Candidates: 10 films with (11-20) faces. Target electron affinity: 4.34 eV, within 0.02 eV. Method: PBEsol in Quantum ESPRESSO 7.5, one candidate at a time. Each candidate has a band gap from earlier calculations. These are listed below.

| candidate | crystal structure | film | band gap (eV) |
|---|---|---|---|
| Mg2Zn2SeS3(11-20) | P3m1 | 9.8 Å | 2.491 |
| InAuSe2(11-20) | R3m | 6.5 Å | 0.377 |
| Cd2Si2AsP3(11-20) | – | 8 Å, As at the surface | 0.478 |
| Cd2HgSeS2(11-20) | P3m1 | 8.4 Å | 1.171 |
| LiGaS2(11-20) | – | 8 Å, S at the surface | 2.088 |
| AlGa2P3(11-20) | P3m1 | 7.7 Å | 1.177 |
| MgZnHgS3(11-20) | P3m1 | 7.9 Å | 1.822 |
| AlGaAsN(11-20) | P3m1 | 5.4 Å | 0.503 |
| MgGeN2(11-20) | R3m | 8.0 Å | 0.727 |
| InAlN2(11-20) | R3m | 5.0 Å | 0.535 |

For films with (11-20) faces, band gap and electron affinity tend to move in opposite directions. Earlier results show a larger band gap mostly paired with a smaller electron affinity. This steers the choice.

Candidate one is Cd2Si2AsP3(11-20). Result: 4.56 eV. Too high. Cd2HgSeS2(11-20), with a larger band gap of 1.171 eV, comes next. It yields 4.53 eV. The value lies above the target. A candidate with a larger band gap is needed. MgZnHgS3(11-20), at 1.822 eV, gives 4.23 eV. Too low. AlGa2P3(11-20), with a smaller band gap of 1.177 eV, comes next. It yields 4.33 eV. This is the crystal that was looked for. The search took four runs.